Matching a wanted band gap within a set of crystals of space group I-4m2

Among 8 crystals of space group I-4m2, we look for one whose band gap is 5.605 eV, to within 0.200 eV. Each candidate is calculated separately with B3LYP, using VASP. All structures had first been relaxed with PBEsol, and the calculations were then done on those structures.

The following table shows the mean atomic mass for all candidates, taken as known.

| candidate | mean atomic mass (u) |
|---|---|
| NbVBi2O8 | 57.48 |
| ZrHfSi2O8 | 37.82 |
| Hf2SiGeO8 | 48.81 |
| Hf2TiSiO8 | 46.74 |
| BeCd2Te2Se | 94.67 |
| ZrHf2SiO8 | 50.36 |
| Hf2SiSnO8 | 52.65 |
| Al2InSb3 | 89.01 |

To choose among the candidates, we use a trend seen in earlier results for crystals of space group I-4m2: those with a higher mean atomic mass mostly show a smaller band gap.

For ZrHf2SiO8, the first crystal we calculate, the band gap is 6.197 eV. The result is above the target. We therefore choose a candidate with a higher mean atomic mass, namely NbVBi2O8 at 57.48 u, and obtain 4.119 eV. A linear estimate gives a mean atomic mass of about 52.39 u. Among the remaining candidates, Hf2SiSnO8 comes closest at 52.65 u. It gives 5.619 eV. That matches the target of 5.605 eV, so this is the crystal we wanted, and the search is complete after three runs.